Which of these 11 crystals of space group Pnnm has a band gap of 4.8 eV, within 0.2 eV? The band gap is calculated for one candidate at a time with PBE in Quantum ESPRESSO.

Here is the formation energy of each candidate, from earlier calculations.

```
candidate  formation energy (eV/atom)
CaCl2                         -2.4590
In2B                           0.6056
InSe                          -0.4770
InTe                          -0.2761
CuPdSn2                       -0.2722
InS                           -0.5196
Ga2SiO5                       -2.1657
CrGeTe2                        0.0038
P2TeO8                        -1.4139
CaLi4B2O6                     -2.4543
CuAgSn2                        0.0290
```

In earlier results for crystals of space group Pnnm, the band gap was mostly smaller where the formation energy was higher. This helps decide which candidate to try.

Candidate one is CaCl2, which gives 5.3 eV. The last result sits above the target. Next comes Ga2SiO5, with its higher formation energy of -2.1657 eV/atom, and it gives 3.2 eV. The linear estimate is a formation energy of about -2.3892 eV/atom. CaLi4B2O6, whose formation energy is -2.4543 eV/atom, comes nearest and gives 4.8 eV. This is the crystal we were looking for, so the search stops here.